Goal: find among 14 crystals that contain tin one with a minimum direct gap of 2.424 eV within 0.070 eV. Candidates are calculated one after another using HSE06@PBE in GPAW 26.7.0. The crystal structures were relaxed beforehand with PBE+D3(BJ). Known mean atomic mass of each candidate:

```
candidate  structure  mean atomic mass (u)
Sn3PbO4         P4mm                 78.42
ZnSnO2        P4/nmm                 54.02
ZnSnBr6           R3                 82.94
SnS2          P6_3mc                 60.94
CdSnO2        P2_1/m                 65.78
MgSnO2        P2_1/m                 43.75
HfSn4S10       P-3m1                 64.93
MgSnO2          I4mm                 43.75
SnSeS             P1                 76.58
HfSnS4         P-3m1                 70.91
BaSnF4        P4/nmm                 55.34
HfSnSe4         C2/m                102.18
ZrSnSe4        P-3m1                 87.64
HfSn3S8         P2/m                 65.92
```

Guide for this search: among crystals that contain tin, those with a higher mean atomic mass mostly have a smaller minimum direct gap. This comes from earlier results. First: HfSnSe4. Result: 1.504 eV. That is too low. Next comes a crystal with a lower mean atomic mass: ZrSnSe4, at 87.64 u. It gives 1.656 eV. The result is below the target. SnSeS has a lower mean atomic mass (76.58 u) and is tried next. It gives 1.666 eV. The value is too low, so the search moves to a lower mean atomic mass. HfSn4S10 has 64.93 u, and its result is 2.405 eV. This crystal fits. The search is complete after four runs.